For Ta2SiS2 (R-3m), the biaxial strain in the (0001) plane is sought at which the density equals 8.396 g/cm³ to within 0.007 g/cm³. The calculations use PBE+D3(BJ) in VASP. Calculations are possible at -1.5, -1, -0.5 and 0 % and at no other settings.

The first run, at 0 %, gives 8.295 g/cm³. It is known that stretching a crystal usually lowers its density. With the current value too low, this points to -1 % as the next setting, which gives 8.392 g/cm³. This is within the tolerance, and the search ends here.